Using PBEsol in VASP, we will search for the strain along [001] under uniaxial stress at which the density of states near the Fermi level of HfWO4 (P4/mmm) comes to 0.789 states/eV per atom, allowing a deviation of 0.008 states/eV per atom. Before you choose, check which settings are available. The calculations exist only for -1.5, -0.75, 0, +0.75 and +1.5 %.

The first calculation, at 0 %, gives 0.697 states/eV per atom.

This value is below the target, and one point alone does not show the direction to move. A second run at +1.5 % gives 0.785 states/eV per atom. That is within the tolerance, so +1.5 % is the answer, with 0.785 states/eV per atom after two runs.